# The share of As replaced by P at which GaAlAs2 (P-4m2) attains a chosen lattice parameter a

We next determine the share of As replaced by P that gives GaAlAs2 (P-4m2) a lattice parameter a of 3.940 Å, within 0.008 Å, through a series of PBE calculations in the unnamed code. Runs are available at 0, 25, 50, 75 and 100 % and at no other settings.

Beginning at 25 %, we find 4.017 Å.
The value lies above the target. With only one point we cannot tell the direction, so we tried 50 % next and obtained 3.976 Å.
Following a straight line through the two most recent runs, we expect the target around 72 %. At 75 %, the nearest available setting, we obtain 3.936 Å.
The result falls within the tolerance, so this setting is the one we keep.